**Net spin moment per atom of crystals that contain europium: locating a target value**

Problem: which of 10 crystals that contain europium has a net spin moment per atom of 1.06 μB, within 0.05 μB? The net spin moment per atom is calculated with PBEsol in the unnamed plane-wave code, one candidate at a time.

For each candidate, the volume per atom is already available from previous calculations:

<table>
<tr><th>candidate</th><th>structure</th><th>volume per atom (Å³)</th></tr>
<tr><td>EuZrC4</td><td>C2/m</td><td>12.8</td></tr>
<tr><td>EuIn2As2</td><td>P6_3/mmc</td><td>26.9</td></tr>
<tr><td>Ca2Eu2As2O</td><td>Cmm2</td><td>23.3</td></tr>
<tr><td>EuAlPtGe2</td><td>Imm2</td><td>19.4</td></tr>
<tr><td>Eu6InAg</td><td>P-6m2</td><td>30.5</td></tr>
<tr><td>Eu3Zn6As5P</td><td>P31m</td><td>20.4</td></tr>
<tr><td>EuIn2Bi2</td><td>P-3m1</td><td>31.7</td></tr>
<tr><td>Eu2Al5GaPt2</td><td>Amm2</td><td>19.4</td></tr>
<tr><td>EuHfAgWO6</td><td>F-43m</td><td>12.7</td></tr>
<tr><td>Eu2HgTe2Se</td><td>I4/mmm</td><td>30.2</td></tr>
</table>

In earlier results for crystals that contain europium, the volume per atom and the net spin moment per atom mostly rise together: a larger volume per atom, a larger net spin moment per atom. This trend guides the search among the candidates.

The search begins with EuAlPtGe2, which gives 1.35 μB. Too high. Next is a crystal with a smaller volume per atom, namely EuZrC4 (12.8 Å³), which gives 1.09 μB. This crystal meets the target 1.06 μB within the tolerance, so it is the one sought. The search ends after two runs.